Here we search among 12 crystals of space group I4_1/amd for a crystal with a band gap of 2.5 eV, give or take 0.2 eV. Each candidate is calculated separately with HSE06@PBE in GPAW 26.7.0. The geometry of each crystal was taken from a previous relaxation, which used r2SCAN as its method. For each candidate the mean atomic mass is known in advance, as the following table shows.

```
candidate	mean atomic mass (u)
AuBr	138.4
NaBiS2	74.0
LiInSe2	69.9
BaWO4	64.2
CsReO4	63.9
YSbO4	45.8
ZrSiO4	30.6
SnO2	50.2
SrAg2O2	67.1
ZrO2	41.1
LiInO2	38.4
SiO2	20.0
```

For crystals of space group I4_1/amd, earlier results suggest that a higher mean atomic mass usually goes together with a smaller band gap. This gives us a useful hint about which candidate to try next.

Our first choice is SnO2. Its band gap turns out to be 3.3 eV. The result is too high. Following our rule, we turn to CsReO4, which has a higher mean atomic mass of 63.9 u, and obtain 5.9 eV. Contrary to the rule, CsReO4 takes us further from the target. Clearly the mean atomic mass alone does not decide the outcome, so we carry on. Since the result is too high, the next candidate should have a higher mean atomic mass. AuBr, at 138.4 u, gives 2.6 eV. With this result we have found the crystal we were after, and no further calculations are needed. In total, the search for 2.5 eV took three runs.